At which pressure does BaMnO3 (P6_3/mmc) have a mean nearest-neighbour distance of 2.105 Å? We accept a deviation of 0.001 Å. The calculations use PET-OMat-S+D3(BJ) in UPET. Pick the setting from this list: 0, 1.5, 3 and 4.5 GPa. Other values cannot be run.

First we calculate at 0 GPa. This gives 2.118 Å. The value so far is too high. Since pressure usually brings the atoms closer together, we move to 3 GPa. It gives 2.105 Å. This lies within the tolerance. The search took two runs.